# Selecting from films with (001) faces a crystal with a chosen ionisation energy

We now seek, among 10 films with (001) faces, a crystal with an ionisation energy of 7.82 eV, allowing 0.10 eV. The ionisation energy is obtained with HSE06 in VASP 6.6.1 for one candidate after another. A word on the structures: they were relaxed with PBE before the calculations reported here. The table below lists the band gap of each candidate, as known from earlier calculations.

```
candidate      crystal structure                    film  band gap (eV)
HfO2(001)               I4_1/amd                   5.3 Å          5.108
GaN(001)               rock salt                  12.8 Å          1.171
SrO(001)               rock salt                  15.6 Å          3.415
Rb2KF3(001)                    –  8 Å, Rb at the surface          6.073
Cs2CdF4(001)              I4/mmm                   7.4 Å          5.742
HfTiO4(001)                 P2/c                   5.1 Å          4.458
MgO(001)               rock salt                  10.6 Å          4.939
CdSbS2Cl(001)               Pnma                  19.2 Å          1.638
MgZnCdO3(001)                  –  9 Å, Cd at the surface          1.446
KNa2F3(001)                    –  8 Å, Na at the surface          6.614
```

For films with (001) faces, previous results indicate that the band gap and the ionisation energy tend to rise together, those with a larger band gap mostly having a higher ionisation energy. We use this to pick candidates.

For Cs2CdF4(001), the first candidate, the calculation gives an ionisation energy of 6.81 eV. To bring the value up, we move to a larger band gap and take KNa2F3(001), at 6.614 eV. The calculation gives 8.16 eV. A straight line through the last two results puts the target at a band gap of about 6.394 eV. Of the remaining candidates, Rb2KF3(001) comes nearest, at 6.073 eV, and it gives 6.91 eV. After three runs, the search stops here with nothing found. Read together with the rule that guided the choice of candidates, the results place the band gap of the wanted crystal between 6.073 eV and 6.614 eV. No candidate that remains untried has a band gap in that interval, and the nearest value obtained was 8.16 eV, for KNa2F3(001).